Dependence of the strain normal to the plane of ZrSnSe4 (P2/m) on the biaxial strain in the (100) plane

Calculations with PBE+D3(BJ), performed in GPAW, are used to find the biaxial strain in the (100) plane at which ZrSnSe4 (P2/m) has a strain normal to the plane of 3.4 %, allowing a deviation of 0.3 %. Calculations are available only at the settings -3, -1.5, +1.5 and +3 %.

Starting at +3 %, the calculation produces -2.7 %. It is established that a crystal that is stretched in a plane usually gets thinner across it. Since the value so far is too low, the search moved to +1.5 %, where the calculation gave -1.4 %. A straight line through the last two runs reaches the target at about -4.0 %. The nearest available setting is -3 %, which gives 3.3 %. Since this value is within the tolerance of the target value, no further runs are needed.